**Tuning the mean nearest-neighbour distance of Co2NiRuSi8 (C2/m) by biaxial strain in the (010) plane**

The aim was to find the biaxial strain in the (010) plane at which the mean nearest-neighbour distance of Co2NiRuSi8 (C2/m) came to 2.316 Å, within 0.001 Å. The runs used PBE in VASP. Only a fixed set of settings was available for the simulations: -1, -0.5, 0, +0.5 and +1 %.

A first calculation at +1 % yielded 2.332 Å. With the current value too high, the search drew on a basic fact: stretching a crystal usually moves its atoms apart. Following it, the next run was made at +0.5 % and gave 2.329 Å. The result moved toward the target without reaching it, so the search continued to 0 %, which gave 2.325 Å. Fitting a straight line to the last two runs gave an estimate of about -1.13 %. The closest available setting was -1 %, and it yielded 2.316 Å. With that, the target of 2.316 Å was met, and the search stopped.